Calculations with PBE+D3(BJ) in VASP serve to establish the pressure at which GaIn2SeS3 (P3m1) attains a mean nearest-neighbour distance of 2.466 Å, within 0.003 Å. The available runs are restricted to the settings 0, 1.5, 3, 4.5 and 6 GPa.

The search starts at 4.5 GPa, where the result is 2.441 Å. It is known that pressure usually brings the atoms closer together. With the present value too low, the appropriate next setting is 1.5 GPa, and it gives 2.468 Å. The value is within the tolerance of the target, so the search stops here, after two runs in total.